Calculations with PBEsol (GPAW) were used to establish which biaxial strain in its plane brings the electron affinity of BiSb3Te6 (single layer) to 4.81 eV, with a tolerance of 0.02 eV. Only the settings 0, +1, +2 and +3 % were accessible in the calculations.

At 0 %, the initial value is 4.35 eV. Here the opening run sat at a limit of the range and came out too low. The search therefore turns to the remaining side, where +2 % gives 4.66 eV. Joining the last two runs by a straight line gives an estimate of about +3.0 %, and the closest setting that can be used, +3 %, gives 4.80 eV. That is close enough to 4.81 eV, and the search concludes after three runs.